Take BaHfAl2O6 (P4/mmm). We change its pressure until the mean nearest-neighbour distance is 2.0079 Å, within 0.0010 Å. The calculations are PBE, done in GPAW 26.7.0. There are runs at 0, 2.5, 5 and 7.5 GPa. Those are the only settings we can use.

Start with 0 GPa. The value comes out at 2.0157 Å.

The value came out too high. What we know is that pressure usually brings the atoms closer together. So 2.5 GPa is the sensible next step. It gives 2.0081 Å.

This is close enough to 2.0079 Å. We are done, after two runs.